The aim is to find the pressure at which H9C14I (Pnma) has a minimum direct gap of 4.02 eV, to within 0.04 eV. Calculations were carried out with DD-RSH-CAM in the unnamed plane-wave code. All calculations start from structures relaxed with r2SCAN+D3(BJ). The available settings are limited to 0, 1.5, 3 and 6 GPa.

The value obtained at 0 GPa, the starting point, is 4.26 eV.

The value from the first run, taken at an end of the range, was too high. Since the search cannot go further in that direction, it proceeds to 1.5 GPa, where the value is 4.02 eV. The result is within the tolerance, so no further runs are needed. The search required two runs in total.